# Pressure as a handle on the mean nearest-neighbour distance of MgCd2Sn3O6 (P4mm)

The question is at which pressure the mean nearest-neighbour distance of MgCd2Sn3O6 (P4mm) reaches 2.168 Å, within 0.001 Å. I answered it with PBE+D3(BJ) calculations in VASP. We can only run at 0, 1.5, 3 and 4.5 GPa, which means the closest match among those is the best we can report.

Starting at 0 GPa, the result is 2.180 Å. The current value is too high, and pressure usually brings the atoms closer together. That makes 1.5 GPa the sensible next step. It gave 2.176 Å.

Going by a straight line through the previous two points, the target should be near 4.5 GPa. At 4.5 GPa, the nearest setting on offer, the result is 2.168 Å. That sits within the tolerance of the target, so no further runs are needed. Total: three runs.